### Searching crystals that contain titanium for a target density

Target: a density of 2.4 g/cm³ ± 0.3 g/cm³, among 16 crystals that contain titanium. Each density is calculated individually with rSCAN in GPAW 26.7.0. The table below lists the known mean atomic mass for every candidate.

```
candidate         structure  mean atomic mass (u)
TiNbRu2             Heusler                    86
SrTiAl2O6               R32                    29
TiIn                 P4/mmm                    81
KLaHfTiO6             F-43m                    50
TiTaW2              Heusler                   149
TiC             zinc blende                    30
TiSeO          half-Heusler                    48
TiMo                   Cmmm                    72
TiGe            zinc blende                    60
TiO2                 P3_221                    27
TiPtSi         half-Heusler                    90
TiPtSn         half-Heusler                   121
TiGe               P6_3/mmc                    60
PbTiO3     cubic perovskite                    61
NaTi2PC                P4mm                    32
TiTaC2                 R-3m                    63
```

Previous results for crystals that contain titanium show mean atomic mass and density rising together in most cases, with a higher mean atomic mass usually paired with a higher density. This guides the selection.

The search begins with PbTiO3, whose density is 8.3 g/cm³. The result is above the target. We move to a lower mean atomic mass and try TiO2 (27 u), which gives 2.2 g/cm³. The search therefore ends here, with this crystal as the one sought.